I look for a maximum zone-centre phonon frequency without LO shift of 528.59 cm⁻¹, within 30.00 cm⁻¹, among 10 crystals of space group I-4. Each candidate is calculated separately with r2SCAN in the unnamed plane-wave code. Known mean nearest-neighbour distances of the candidates, from earlier calculations:

```json
[
  {"candidate": "Na2AlGaS4", "mean nearest-neighbour distance (Å)": 2.39},
  {"candidate": "LiAl2AgTe4", "mean nearest-neighbour distance (Å)": 2.67},
  {"candidate": "AlPO4", "mean nearest-neighbour distance (Å)": 1.56},
  {"candidate": "GeSn5N8", "mean nearest-neighbour distance (Å)": 1.97},
  {"candidate": "TlCu2BSe4", "mean nearest-neighbour distance (Å)": 2.25},
  {"candidate": "GaPO4", "mean nearest-neighbour distance (Å)": 1.58},
  {"candidate": "LiSiBO4", "mean nearest-neighbour distance (Å)": 1.57},
  {"candidate": "SnSiO4", "mean nearest-neighbour distance (Å)": 1.68},
  {"candidate": "Na2BeSnS4", "mean nearest-neighbour distance (Å)": 2.32},
  {"candidate": "Al4GaSb5", "mean nearest-neighbour distance (Å)": 2.67}
]
```

I rely on a trend seen in earlier results for crystals of space group I-4: a larger mean nearest-neighbour distance usually means a lower maximum zone-centre phonon frequency without LO shift.

First candidate: LiAl2AgTe4. Result: 326.60 cm⁻¹.

Below target. The next choice is Na2BeSnS4, with a smaller mean nearest-neighbour distance of 2.32 Å, giving 513.15 cm⁻¹.

This crystal fits, which ends the search.